### Finding the pressure at which Ag (P6_3/mmc) reaches a chosen volume per atom

For Ag (P6_3/mmc), the question is what pressure gives a volume per atom of 16.541 Å³, within 0.070 Å³. Runs at different settings were calculated in the unnamed plane-wave code with PBEsol. It should be kept in mind that runs are possible only at 0, 2.5, 5 and 7.5 GPa.

The value at 0 GPa, the first setting tried, is 16.686 Å³.

The current result is too high. From physics it is known that pressure lowers the volume per atom. Following this, the next run used 2.5 GPa and gave 16.357 Å³.

No setting gives a result within the tolerance. The settings 0 GPa and 2.5 GPa are next to each other, and the target of 16.541 Å³ falls between their results. Of the two, 0 GPa comes closest with 16.686 Å³, and a linear interpolation places the target at roughly 1.1 GPa.